Tuning the minimum optical phonon frequency of CdF2 (fluorite) through the strain along [110] under uniaxial stress

We searched for the strain along [110] under uniaxial stress that gave CdF2 (fluorite) a minimum optical phonon frequency of 190 cm⁻¹, within 2 cm⁻¹. The calculations used PBEsol in VASP 6.6.1. Runs were possible only at -4.5, -3, -1.5 and 0 %.

At 0 %, the first run gave 223 cm⁻¹.

The first run had used the setting at one end of the range. Its result was too high. Only settings on one side were left. The next was -1.5 %. It gave 213 cm⁻¹.

We drew a straight line through the last two results. It hit the target near -5.0 %. We ran the closest setting, -4.5 %, and got 191 cm⁻¹.

That fell within the tolerance. No further run was needed.